Take CuSn3 (C2/m). Which pressure gives it a Fermi velocity of 11.93 ×10⁵ m/s, to within 0.02 ×10⁵ m/s? We'll find out by running LDA in SIESTA. We can't pick any setting we like. We can run at 0, 2, 4 and 6 GPa, and only there.

At 0 GPa, the result is 11.61 ×10⁵ m/s. That's our starting point.
Too low at the extreme setting. So we can drop that end and look only the other way. 2 GPa is next. The result is 11.78 ×10⁵ m/s.
The straight line through the last two results reaches the target near 3.8 GPa. So next is 4 GPa, the closest we have. That gives 11.92 ×10⁵ m/s.
Close enough to 11.93 ×10⁵ m/s. We can stop.

Here is the full list of runs, in the order they were done.

| pressure (GPa) | mean Fermi velocity (×10⁵ m/s) |
|---|---|
| 0 | 11.61 |
| 2 | 11.78 |
| 4 | 11.92 |